Which biaxial strain in the (001) plane gives MgO (rock salt) a volume per atom of 9.74 Å³ within 0.02 Å³? Runs with PBEsol in Quantum ESPRESSO answer this. The available settings are limited to 0, +1, +2 and +3 %.

Starting at 0 %, the result is 9.33 Å³. The value so far is too low. Since stretching a crystal usually gives it more volume, the next setting is +1 %, which gives 9.46 Å³.

A straight line through the last two runs reaches the target at about +3.2 %. The nearest available setting, +3 %, gives 9.73 Å³. The search is complete after three runs, as this result lies within tolerance.